The search covers 13 crystals of space group Cm. Target: a transverse speed of sound of 3.2 km/s, tolerance 0.1 km/s. Each candidate is calculated separately with PET-OMat-S in UPET.

Candidate mean nearest-neighbour distances from earlier calculations are tabulated below.

| candidate | mean nearest-neighbour distance (Å) |
|---|---|
| Al3Ga2InP6 | 2.39 |
| CoCu5Pt | 2.53 |
| InB4P5 | 2.03 |
| ZnIn2Te3Se | 2.63 |
| ZrHf2TiN4 | 2.22 |
| AlB4P5 | 2.01 |
| Si4Ge4SnPbC2 | 2.24 |
| ScAl2B5N8 | 1.66 |
| CoNiRu2Si8 | 2.34 |
| Co2Ni3Cu2 | 2.46 |
| Ga3In2As3P2 | 2.47 |
| GaB4P5 | 2.01 |
| Al4In2As5P | 2.47 |

Guide for crystals of space group Cm: a larger mean nearest-neighbour distance mostly means a lower transverse speed of sound, according to earlier results.

ZrHf2TiN4 is calculated first. Its transverse speed of sound is 3.7 km/s. Since the value exceeds the target, CoNiRu2Si8 is chosen next for its larger mean nearest-neighbour distance of 2.34 Å. Result: 3.2 km/s. This crystal satisfies the requirement, so no further candidates are checked. Total: two runs.